**Selecting one of the films with (100) faces by its ionisation energy**

The search covers 10 films with (100) faces. The goal is an ionisation energy of 5.6 eV, within 0.1 eV. Each candidate is calculated in turn with WC in SIESTA. The structures were relaxed with PBE before these calculations.

Earlier calculations provide the band gap of every candidate. The table shows them.

| candidate | crystal structure | film | band gap (eV) |
|---|---|---|---|
| Ga5Sb4As(100) | Imm2 | 6.5 Å | 0.196 |
| Pb3SeS2(100) | Imm2 | 4.3 Å | 1.718 |
| HfO2(100) | P4_2/nmc | 7.2 Å | 3.661 |
| Si2Ge2SnC(100) | Imm2 | 3.8 Å | 0.810 |
| ZrO2(100) | P4_2/nmc | 5.4 Å | 2.621 |
| AlCuH4(100) | Cmmm | 5.9 Å | 0.643 |
| Sr2TiSnO6(100) | I4/m | 5.7 Å | 2.987 |
| LaAlO3(100) | I4/mcm | 8.1 Å | 3.751 |
| LaNbSi2O8(100) | I-4m2 | 3.5 Å | 1.140 |
| PdSeS(100) | Pca2_1 | 5.8 Å | 0.718 |

In films with (100) faces, band gap and ionisation energy mostly rise together, according to earlier results. So a larger band gap points to a higher ionisation energy. This guides the choice. The first candidate is Ga5Sb4As(100). Its ionisation energy comes out at 4.6 eV. This is below the target. A candidate with a larger band gap is needed, and ZrO2(100) (2.621 eV) is chosen. It gives 4.9 eV. Since this falls short of the target, the search moves to a larger band gap. LaAlO3(100) has 3.751 eV and gives 6.1 eV. A straight line through the last two results reaches the target at a band gap near 3.280 eV. The closest candidate still left is Sr2TiSnO6(100) (2.987 eV), which gives 5.2 eV. By a straight line through the last two results, the target lies near a band gap of 3.327 eV. HfO2(100) comes closest among the rest (3.661 eV) and gives 5.8 eV. After five runs, the search stops here. The wanted crystal should have a band gap from 2.987 eV to 3.661 eV. This follows from the results so far and the search rule. No remaining candidate lies in that window. The closest result was for HfO2(100), with 5.8 eV.